Our aim is to find the number of layers at which GeO (P4/nmm) has an electron affinity of 3.237 eV, within 0.030 eV. To this end we carry out a series of r2SCAN+rVV10 calculations in VASP. We should keep in mind that runs are possible only at 1, 2, 3 and 5 layers.

The search opens with a run at 5 layers, which gives 3.874 eV. The first run was made at one end of the range of settings, and its value came out too high. Only settings on one side of it are left to try, so we turn next to 2 layers, which gives 3.427 eV. The last step went in the right direction but not far enough, so we move further on, to 1 layer. It gives 3.241 eV. That falls within the tolerance, so no further runs are needed, and the search is complete after three runs.